Which of 12 crystals that contain gallium has a band gap of 1.0 eV, within 0.1 eV? We calculate the band gap for one candidate at a time, with PBEsol in VASP 6.6.1. From earlier calculations we already know the mean nearest-neighbour distance for each candidate:

| candidate | structure | mean nearest-neighbour distance (Å) |
|---|---|---|
| ThGa | CsCl type | 3.161 |
| NaGa2CdPd | P4/nmm | 2.672 |
| GaCu2BS4 | I-4 | 2.064 |
| GaIn2W2C | Amm2 | 2.508 |
| ZnGaTlO4 | R3m | 1.999 |
| Al2Ga3N5 | I-4m2 | 1.916 |
| GaAl3As4 | R3m | 2.457 |
| ScAl2GaS6 | R3 | 2.396 |
| GaCd4CuO6 | P2/m | 2.119 |
| GaN | zinc blende | 1.947 |
| Sr4Ta2AlGaO12 | P4/m | 2.085 |
| AlGa7P8 | P-4m2 | 2.356 |

For crystals that contain gallium, earlier results suggest that the band gap is mostly smaller when the mean nearest-neighbour distance is larger. We let this guide the search. The calculation for ZnGaTlO4, the first candidate, gives 0.4 eV. This lies below the target. A crystal with a smaller mean nearest-neighbour distance comes next, namely Al2Ga3N5 (1.916 Å), and the result is 2.5 eV. Draw a straight line through the last two results: it reaches the target at a mean nearest-neighbour distance of about 1.975 Å. Among those left, GaN with 1.947 Å is nearest. Its result is 1.7 eV. Here the search finds nothing. Going by the results and by the rule that guided the search, the mean nearest-neighbour distance of the wanted crystal should lie between 1.947 Å and 1.999 Å. No untried candidate has a mean nearest-neighbour distance in that range. Of all results, the one for ZnGaTlO4 came closest, at 0.4 eV.